### Dependence of the volume per atom of Al3Pt2 (P-3m1) on strain along [0001] under uniaxial stress

For Al3Pt2 (P-3m1), we seek the strain along [0001] under uniaxial stress at which the volume per atom comes to 15.83 Å³ within 0.02 Å³, using r2SCAN calculations in VASP 6.6.1. Calculations are available only at -2.4, -1.2, 0, +1.2 and +2.4 %, so the answer must be chosen from these settings.

The first run, at 0 %, gives 15.92 Å³. It is known that stretching a crystal usually gives it more volume. The present value is too high, so the search moves to -1.2 % and obtains 15.83 Å³. This agrees with the target of 15.83 Å³ within the tolerance, so the search ends after two runs.